Locating a crystal with a given formation energy among crystals that contain tungsten

Using PBE+D3(BJ) in GPAW, we calculate the formation energy of 11 crystals that contain tungsten one at a time until one comes to -0.8170 eV/atom, within 0.0200 eV/atom. The following table collects the mean nearest-neighbour distance of the candidates, as found in earlier calculations.

| candidate | structure | mean nearest-neighbour distance (Å) |
|---|---|---|
| W2TeSe3 | P3m1 | 2.57 |
| W4As3Te2I3 | Pm | 2.63 |
| W3MoS8 | Pm | 2.41 |
| NbW3Se4S4 | Pm | 2.45 |
| VW2MoS8 | P3m1 | 2.39 |
| NbReW2S8 | P3m1 | 2.41 |
| VWSe3S | P3m1 | 2.46 |
| HfTi2WS8 | P-6m2 | 2.45 |
| W2MoSeS5 | Cm | 2.42 |
| V3WSe4S4 | P-6m2 | 2.41 |
| WMoSeS3 | Pm | 2.42 |

In earlier results for crystals that contain tungsten, candidates with a larger mean nearest-neighbour distance have mostly had a higher formation energy, which points the search in a useful direction. For the first candidate, NbReW2S8, the calculation gives -0.8774 eV/atom. Since this falls short, we choose a candidate with a larger mean nearest-neighbour distance, namely W2MoSeS5 (2.42 Å). Its result is -0.9213 eV/atom. The result for W2MoSeS5 moved away from the target, against the rule of thumb, so the mean nearest-neighbour distance is evidently not all that counts. We continue the search. To bring the value up, we pick NbW3Se4S4, whose mean nearest-neighbour distance of 2.45 Å is larger. This yields -0.8243 eV/atom. For NbW3Se4S4 we obtain -0.8243 eV/atom, close enough to -0.8170 eV/atom, and the search ends after three runs.